## Search for a target mean nearest-neighbour distance among crystals that contain oxygen

Aim: find which of 11 crystals that contain oxygen reaches a mean nearest-neighbour distance of 2.27 Å, give or take 0.02 Å. Method rigid-ion Morse, program LAMMPS, one crystal at a time. The mean atomic mass of each candidate, known before the search:

```
candidate   structure  mean atomic mass (u)
SiO2             Cmce                 20.03
Mg2Si2GeO8       C2/m                 23.49
Zn2SnO4        spinel                 44.78
ZrSnO4           Cmmm                 45.66
AlCuO2           R-3m                 30.63
Mg3ZnO4          Cmmm                 25.29
Zr2SiGeO8       I-4m2                 34.26
ZrSiGe2O8         P-1                 32.71
BaSr2Zr3O9     P4/mmm                 48.68
MgZn2SiO5      P4/nmm                 29.24
ZrTiO4       I4_1/amd                 33.85
```

Among crystals that contain oxygen, a higher mean atomic mass has mostly gone with a larger mean nearest-neighbour distance in earlier results, so I let the mean atomic mass guide my choice.

The first crystal I calculate is SiO2, with a mean nearest-neighbour distance of 1.61 Å.

Too low, so next a crystal with a higher mean atomic mass: BaSr2Zr3O9, at 48.68 u. It gives 2.26 Å.

It matches 2.27 Å within the tolerance, so this is the crystal I wanted.